## A target ionisation energy among films that contain bismuth

The search covers 10 films that contain bismuth. For each candidate, the unnamed code calculates the ionisation energy with HSE06. The target is 3.25 eV, with a tolerance of 0.10 eV. Structure relaxation was done in a separate step with r2SCAN. Each candidate has a band gap from earlier calculations. These values are collected in the following table.

```
candidate         crystal structure    film  band gap (eV)
InBiS2(010)                  P2_1/m  11.1 Å          0.903
BiAsSe(110)                    Pnma   3.5 Å          0.850
In3BiS6(010)                 P2_1/m   7.7 Å          2.177
Sc2BiP(11-20)              P6_3/mmc   5.7 Å          0.349
Sr2Ca2BiSbO(100)               I4mm   4.8 Å          0.956
MoBiF6(10-10)                   R-3   4.9 Å          3.161
Ba2FeBiO6(110)                Fm-3m   8.7 Å          1.805
LaNiBi(110)            half-Heusler   4.7 Å          1.022
Ga4CdBi4S(010)                  R3m   8.9 Å          0.987
Na3Bi(110)                    Fm-3m  10.8 Å          0.218
```

For films that contain bismuth, earlier results show a trend. Where the band gap is larger, the ionisation energy is mostly higher. The choice of candidates follows this trend.

BiAsSe(110) is calculated first. It gives 5.38 eV. This result is too high. The next candidate therefore has a smaller band gap. It is Na3Bi(110), with a band gap of 0.218 eV. Its result is 3.32 eV. The target of 3.25 eV is met by this crystal. The search stops after two runs.